WMo3S8 (Pmm2): adjusting biaxial strain in the (010) plane to obtain a required band gap

The band gap of WMo3S8 (Pmm2) is to be brought to 0.85 eV, within 0.02 eV, by adjusting the biaxial strain in the (010) plane. All runs use r2SCAN+D3(BJ) in GPAW. Calculations are available only at the following settings: -0.75, 0, +0.75 and +1.5 %.

The run at 0 % returns 0.98 eV. Being too high, the result calls for a second run to establish the direction. At +0.75 %, the value is 0.85 eV. The value is sufficiently close to the target of 0.85 eV, and the search is complete after two runs.